The question is this. At which biaxial strain in the (001) plane does the mean nearest-neighbour distance of CdS (zinc blende) reach 2.5802 Å, within 0.0010 Å? We answer it with calculations using PBE in CP2K 2026.2. The available settings are limited to 0, +1.5, +3 and +4.5 %. Other settings cannot be computed.

A first calculation at 0 % gives 2.5733 Å.

Here the result is too low. Since stretching a crystal usually moves its atoms apart, we can tell where to look rather than guess. The next run uses +1.5 %, and it yields 2.5809 Å.

This is within the tolerance of the target, so the search ends after two runs.

Between the runs, an interpolation places exactly 2.5802 Å at about +1.36 %.